Calculations with rev-vdW-DF2 in VASP were used to find the biaxial strain in the (001) plane giving Mo4Se7S (Pm) a band gap of 0.81 eV, within 0.01 eV. No runs were possible between or beyond the listed settings, which were -1.5, -0.75, 0, +0.75 and +1.5 %.

A first run at 0 % gave 0.78 eV. The result fell short of the target, but a single run gave no direction. A second run at −0.75 % gave 0.81 eV. This was within the tolerance, and the search ended after two runs.